**Searching crystals of four elements for a given longitudinal speed of sound**

Which of these 11 crystals of four elements has a longitudinal speed of sound of 7.63 km/s, within 0.08 km/s? We find out by calculating longitudinal speed of sound for one candidate after another with MACE-MPA-0 in MACE 0.3.16.

Here is the mean nearest-neighbour distance of each candidate, from earlier calculations:

| candidate | structure | mean nearest-neighbour distance (Å) |
|---|---|---|
| LaYTi2O6 | P-3m1 | 2.053 |
| TaNb2AlCo8 | R3m | 2.483 |
| Mg2CdSe2S | Imm2 | 2.531 |
| CaCu3Os4O12 | Im-3 | 2.023 |
| Si6GeSn2C3 | Cm | 2.067 |
| Ta2Nb2SiC3 | R3m | 2.265 |
| ZnAg2SnS4 | I-42m | 2.440 |
| Co2NiIrGe4 | Pm | 2.385 |
| HfSi4GeN8 | Pm | 1.766 |
| Zr2Hf3SnO2 | C2 | 2.250 |
| ZrW3Si4Ge | Cm | 2.601 |

Here's a helpful pattern: among crystals of four elements, the mean nearest-neighbour distance and the longitudinal speed of sound tend to move in opposite directions. A larger mean nearest-neighbour distance mostly means a lower longitudinal speed of sound.

We start with Ta2Nb2SiC3, and its longitudinal speed of sound comes out at 6.04 km/s. Too low. Next is HfSi4GeN8, whose mean nearest-neighbour distance is smaller at 1.766 Å, and it gives 7.67 km/s. That matches the target of 7.63 km/s within the tolerance, so this crystal is the one we wanted.